### Adjusting strain along [0001] under uniaxial stress to reach a chosen volume per atom in Al4InAs3P2 (R3m)

Goal: a volume per atom of 23.040 Å³ (tolerance 0.030 Å³) for Al4InAs3P2 (R3m), by adjusting the strain along [0001] under uniaxial stress. Method: PET-OMAD-S in UPET. I can only run calculations at the following settings: -1, 0, +1 and +2 %.

Starting point: 0 %, result 22.836 Å³.
The last value was too low. Because stretching a crystal usually gives it more volume, I chose +1 % for the next run, and it gave 22.964 Å³.
A straight line through the last two runs reaches the target at about +1.6 %. The nearest available setting is +2 %, which gave 23.093 Å³.
I found no setting that gives 23.040 Å³ within the tolerance. The settings +1 % and +2 % are adjacent, and their results lie on either side of the target without reaching it. Of the two, +2 % comes closest with 23.093 Å³. Interpolating linearly, the target would be reached at about +1.6 %.